A series of MACE-MPA-0 calculations with MACE was used to identify the strain along [100] under uniaxial stress at which the volume per atom of Bi3Sb (Cm) comes to 35.950 Å³, within 0.020 Å³. Calculations are available only at the following settings: 0, +0.75, +1.5 and +2.25 %.

An initial calculation at 0 % yields 35.917 Å³. Because stretching a crystal usually gives it more volume, a value that is too low indicates on which side the target lies. The next run was therefore made at +0.75 % and yielded 35.998 Å³. Neither 0 % nor +0.75 %, although adjacent and bracketing the target of 35.950 Å³, yields a result within the tolerance. The closest is obtained with 0 %, at 35.917 Å³. A linear estimate between the two results gives about +0.31 % for the point at which the target would be met.